For Ti (hcp), the aim is to find the biaxial strain in the (0001) plane at which the minimum optical phonon frequency comes to 117 cm⁻¹ within 2 cm⁻¹. Calculations with PET-OMAD-S, carried out in UPET, settle the matter. At our disposal are runs at the settings -3.6, -2.4, -1.2 and 0 % and at no others, and it is within this set that the answer has to be found.

We begin at 0 %, where the calculation gives 136 cm⁻¹. The search began at an end of the available settings, where the result proved too high. With every remaining option on the opposite side, the natural next step was −1.2 %, and it produced 126 cm⁻¹. Taking the last two results as lying on a straight line gives an estimate of about −2.3 % for the target. The closest setting available is −2.4 %, where the calculation gives 116 cm⁻¹. This meets the target 117 cm⁻¹ within the tolerance, which concludes the search after three runs.